## Tuning the band gap of GaIn3Te2Se2 (P3m1) by biaxial strain in the (0001) plane

At which biaxial strain in the (0001) plane does the band gap of GaIn3Te2Se2 (P3m1) reach 1.012 eV, within 0.020 eV? HSE06@PBE calculations in GPAW answer this. Structures used here come from an earlier relaxation with PBE+D3(BJ). The entries for this crystal cover -1, -0.5, 0 and +0.5 % and no other settings.

Starting at 0 %, the run gives 0.796 eV. The value lies below the target, and a probe at -1 % follows to find the direction. It returns 0.998 eV. This is within the tolerance of the target, and the search ends after two runs.